This search covers 10 crystals that contain titanium. The goal is a density of 7.84 g/cm³, within 0.30 g/cm³. Each candidate is calculated in turn with PET-OMAD-S in UPET 0.3.1.

Below is the mean atomic mass of each candidate, known before the search.

```
candidate             mean atomic mass (u)
Zr2Ti2SiGe (Amm2)                    63.15
Ti2Ta2NbCo5 (P4/mmm)                 84.52
ZrHf2TiO8 (Immm)                     52.01
TiAlCoCu (P4mm)                      49.33
Ti2VCN2 (I4/mmm)                     31.12
Ti2NbAl5 (P4/mmm)                    40.44
ZrTi2N3 (P-3m1)                      38.16
TiNiSi2 (P4/mmm)                     40.68
Ti8Al4CN3 (P2/m)                     34.06
Hf4TiTa5Si6 (P3)                    114.69
```

Among crystals that contain titanium, a higher mean atomic mass usually goes with a higher density. The search uses this to pick the next candidate.

The first crystal tried is Ti2NbAl5, with a density of 4.26 g/cm³. The result is below the target. The next candidate should have a higher mean atomic mass. That is Zr2Ti2SiGe, at 63.15 u, which gives 5.95 g/cm³. By a straight line through the last two results, the target lies near a mean atomic mass of 88.55 u. The next candidate is Ti2Ta2NbCo5, with 84.52 u. It gives 10.64 g/cm³. Result: none found. The mean atomic mass sought lies between 63.15 u and 84.52 u, judging by the search rule and the data gathered. Every candidate inside that window has already been tried. The best result belongs to Zr2Ti2SiGe, at 5.95 g/cm³.